### The thickness of a film with (100) faces needed for a chosen mean nearest-neighbour distance in TeSe (C2)

Target: a mean nearest-neighbour distance of 2.6641 Å for TeSe (C2), with a tolerance of 0.0010 Å. We vary the thickness of a film with (100) faces and calculate each case with PET-OMAD-S in UPET. Any run has to use one of 5.6, 11.1, 16.7 and 22.3 Å. Settings in between are not available.

We start at 22.3 Å and get 2.6618 Å. The first run used a setting at the end of the range. Its result was too low. Only settings on one side remain. The next run uses 11.1 Å. It gives 2.6683 Å. Since 11.1 Å and 22.3 Å bracket the target, the next run is at 16.7 Å, between them: 2.6644 Å. That is inside the tolerance. No further runs are needed.